Here the pressure is varied until the density of LaIrGe3 (I4mm) lies within 0.030 g/cm³ of 9.198 g/cm³. Every run uses MACE-MPA-0 and the program MACE 0.3.16. The calculations can be carried out only at the following settings: 0, 2, 4 and 6 GPa.

The first run, at 4 GPa, gives 9.275 g/cm³. As the current value is too high and pressure raises the density, the search moves to 2 GPa. This gives 9.131 g/cm³. Between 2 GPa and 4 GPa there are no further settings, and although their results straddle 9.198 g/cm³, neither is close enough. We report 2 GPa as the closest, at 9.131 g/cm³. Drawing a straight line between the two results, the target would be met at about 2.9 GPa.